# Finding the right biaxial strain in the (001) plane for a chosen volume per atom in Ga2HgS4 (I-4)

The goal is a volume per atom of 22.59 Å³ for Ga2HgS4 (I-4), give or take 0.02 Å³. The question is what biaxial strain in the (001) plane gets there. We use PBEsol calculations in SIESTA 5.4.2 to find out. Runs were possible at a fixed set of settings only. These were 0, +0.5, +1 and +1.5 %.

At 0 %, the calculation gives 22.50 Å³. It is known that stretching a crystal usually gives it more volume. With the value too low, the search turns to +0.5 %. The result there is 22.60 Å³. The target is reached, and the search ends after two runs.